**Looking for a target bulk modulus among crystals of three elements**

The question here is which of 11 crystals of three elements has a bulk modulus of 61 GPa, within 6 GPa. We calculate the bulk modulus for one candidate at a time with PET-OMAD-S in UPET 0.3.1. Here is the volume per atom of each candidate, taken from earlier calculations.

| candidate | structure | volume per atom (Å³) |
|---|---|---|
| Hf2SiC | Pmc2_1 | 13.88 |
| AlCu2Ag | R3m | 13.43 |
| ZnCdO2 | R3m | 13.81 |
| ZrGeO4 | I-4m2 | 12.41 |
| K2ICl | P4/mmm | 37.44 |
| NaCdP | P6_3mc | 25.02 |
| Ir6Si2Ge | P-6 | 14.05 |
| LiAg3Br4 | Pm-3m | 22.50 |
| Pb8Te7S | Pmmm | 32.53 |
| Hg2SeS | Cm | 27.02 |
| Ti5Pt3Si8 | Pm | 14.35 |

For crystals of three elements, earlier results suggest that the volume per atom and the bulk modulus tend to move in opposite directions: a larger volume per atom mostly means a lower bulk modulus. That guides which candidate to try.

1. Our first calculation is for NaCdP. The result is 32 GPa.
2. The result is below the target, so we move to a smaller volume per atom and try LiAg3Br4, at 22.50 Å³. It gives 44 GPa.
3. Since that falls short, we go for a smaller volume per atom. Ti5Pt3Si8, with a volume per atom of 14.35 Å³, gives 142 GPa.

The search ends here. From the numbers so far and the rule guiding the search, the crystal we want needs a volume per atom somewhere between 14.35 Å³ and 22.50 Å³. None of the candidates still untested falls in that range, so we are stopping. The best we saw was LiAg3Br4, with 44 GPa.